**Identification of a crystal with a specified transverse speed of sound among crystals of space group Cm**

Calculations with MACE-MPA-0 in MACE were run one candidate at a time to find which of 8 crystals of space group Cm gives a transverse speed of sound of 1.599 km/s within 0.080 km/s. The candidates and their known mean atomic mass were as follows.

```
candidate   mean atomic mass (u)
Co5NiPd                    65.68
Ni3Ag2Sn2                  89.89
Ta2Nb4C3                   85.51
Al4GaAsP4                  37.65
Zn6TeSO4                   51.33
ScZn2Al3O8                 27.48
CoNiCu                     60.39
Ni3Au2Sb2                 116.22
```

Previous results for crystals of space group Cm had shown that a higher mean atomic mass was mostly accompanied by a lower transverse speed of sound, and the next pick was based on this.

Run one was done for ScZn2Al3O8 and gave 4.116 km/s. With the result too high, the search moved to a higher mean atomic mass: Ni3Au2Sb2 (116.22 u), which gave 1.615 km/s. The requirement was met, and no further crystals were examined.